# Dependence of the volume per atom of Hf5AlSiC3 (R3m) on the biaxial strain in the (0001) plane

At what biaxial strain in the (0001) plane does the volume per atom of Hf5AlSiC3 (R3m) come to 15.872 Å³, within 0.020 Å³? To find out, calculations were run with SevenNet-0 in SevenNet 0.13.0. Calculations are available only at the settings -1, 0, +1 and +2 %.

At +1 %, the first calculation yields 15.722 Å³.

At this stage the value was too low. It is known that stretching a crystal usually gives it more volume. The search therefore turned to +2 %, and the result was 15.882 Å³.

That result is within the tolerance, and the search is complete after two runs.

Exactly 15.872 Å³ would correspond, by interpolation between the runs, to about +1.94 %.